At which pressure does the density of NaCNO (R3m) reach 2.235 g/cm³, within 0.020 g/cm³? Calculations with PET-MAD-S 1.6 in UPET 0.3.1 answer this. Calculations can be run only at the settings 0, 2.5, 5, 7.5 and 10 GPa, so the answer has to be taken from among these values.

At 7.5 GPa, the first run yields 2.341 g/cm³. Here the value is too high, and pressure raises the density. This points to 2.5 GPa as the next setting, which yields 2.100 g/cm³. Following a straight line through the last two runs, the target lies near 5.3 GPa. The next run uses 5 GPa, the nearest setting, and gives 2.231 g/cm³. Since this falls within the tolerance, the search is complete after three runs.